Finding a crystal with a given elastic constant C11 among crystals of space group P3m1 that contain carbon

Among 15 crystals of space group P3m1 that contain carbon, which one has an elastic constant C11 of 280.8 GPa, within 10.0 GPa? Calculations with SevenNet-l3i5 in SevenNet check one candidate at a time.

The table below gives the formation energy for each candidate. The values come from earlier calculations.

| candidate | formation energy (eV/atom) |
|---|---|
| TiSi2SnC2 | 0.3479 |
| K2Ge2CS | 0.0416 |
| Ti3Al2Mo3C4 | −0.5134 |
| Hf2TiCN2 | −1.5332 |
| Hf3Ti3Si2C4 | −0.8684 |
| ZrMoCN | −0.4095 |
| Ti3V3Si2C4 | −0.7473 |
| Ta3VCN3 | −0.8678 |
| ZrMo3CN3 | −0.5484 |
| HfTa3C2N2 | −0.6410 |
| Zr2HfCN2 | −1.5198 |
| TaCr2MoCN3 | −0.2745 |
| NbCrC | −0.1534 |
| TiAl2Mo3C2 | −0.3676 |
| Ti3Ta3Al2C4 | −0.7496 |

The rule for crystals of space group P3m1 that contain carbon is simple. A higher formation energy mostly comes with a lower elastic constant C11. So formation energy guides the search.

First candidate: Ti3Al2Mo3C4. Result: 297.0 GPa.

Above the target. The next candidate, ZrMoCN, has a higher formation energy of −0.4095 eV/atom. It gives 366.8 GPa.

The rule of thumb did not hold for ZrMoCN. Its result moved away from the target. The formation energy is not all that counts. The search goes on. Since the result exceeds the target, the next candidate is chosen with a higher formation energy. This is NbCrC, with a formation energy of −0.1534 eV/atom, and its calculation yields 273.9 GPa.

This is the crystal we were looking for.